# Selection of a crystal with a given electron affinity from films that contain indium

Sought is a crystal among 9 films that contain indium whose electron affinity is 3.858 eV (within 0.040 eV). Candidates are calculated one after the other with PBE+D3(BJ), using SIESTA. Prior to these calculations, the structures were relaxed with PBE. Values of band gap, known for each candidate from previous calculations, are summarised in the following table.

```
candidate,crystal structure,film,band gap (eV)
InAs(110),zinc blende,13.1 Å,0.579
GaIn2As2N(100),I-4m2,4.0 Å,0.287
LiInTe2(11-20),P3m1,9.2 Å,1.115
AlIn4As3P2(11-20),R3m,4.2 Å,1.870
Al4InAs2P3(11-20),R3m,8.0 Å,1.328
InCuSe2(110),I-42d,4.2 Å,1.357
In5As3P2(11-20),R3m,4.3 Å,1.797
GaInAs2(11-20),R3m,10.6 Å,0.819
Ga2InN3(010),Cm,5.0 Å,0.654
```

Earlier results for films that contain indium show that those with a larger band gap mostly have a smaller electron affinity. This was used to guide the choice of candidates. A first calculation for AlIn4As3P2(11-20) yields 3.374 eV. Too low a value is found, so the search moves to a smaller band gap. For LiInTe2(11-20), with 1.115 eV, 4.259 eV is obtained. The linear estimate from the last two results is a band gap of about 1.457 eV. The remaining candidate nearest to that is InCuSe2(110), at 1.357 eV, and it gave 3.852 eV. The search is complete at this point. The crystal sought is this one, found after three runs.